Setting the mean nearest-neighbour distance of HfS2 (single layer) through the strain along a shortest lattice vector under uniaxial stress

The goal is a mean nearest-neighbour distance of 2.549 Å for HfS2 (single layer), within 0.001 Å. We look for the strain along a shortest lattice vector under uniaxial stress that gives it. The runs use PBE in Quantum ESPRESSO 7.5. The catch is that runs exist for 0, +1, +2 and +4 % and for nothing in between.

Start with 0 %. The value comes out at 2.555 Å. With the extreme setting yielding an excessive value in the first run, the remaining candidates all lie on a single side. The subsequent calculation at +1 % returns 2.553 Å. That step went the right way, but not far enough. So we go further, to +2 %. It gives 2.550 Å. That result falls inside the tolerance. The search ends here, with three runs in total.